The search here runs through 9 crystals that contain oxygen, looking for a band gap of 3.7 eV within 0.2 eV. Each candidate is calculated in turn with PBE+D4, using CP2K 2026.2. The atoms sit where a prior relaxation with r2SCAN placed them. Known values of mean atomic mass for all candidates are collected below.

| candidate | structure | mean atomic mass (u) |
|---|---|---|
| Zn3CdO4 | I-42m | 46.57 |
| MgO | rock salt | 20.15 |
| CdO | rock salt | 64.20 |
| Mg2SiO4 | Pnma | 20.10 |
| In2O3 | Fdd2 | 55.53 |
| As2O3 | Fdd2 | 39.57 |
| Mg2SiO4 | spinel | 20.10 |
| LaLuO3 | P2_1/m | 72.38 |
| MgCdO2 | P4/mmm | 42.18 |

Earlier results for crystals that contain oxygen show that those with a higher mean atomic mass mostly have a smaller band gap, which helps guide the choice.

Starting with MgCdO2, the calculation gives 0.4 eV.

Since the value is below the target, Mg2SiO4 (Pnma) follows, its mean atomic mass of 20.10 u being lower. It returns 4.9 eV.

Going by a straight line through the last two results, the target should sit at a mean atomic mass of about 25.99 u. Next comes MgO (20.15 u), giving 4.8 eV.

Above the target, then. Next in line is As2O3, chosen for its higher mean atomic mass of 39.57 u, and it gives 3.7 eV.

This crystal fits, and the search ends here.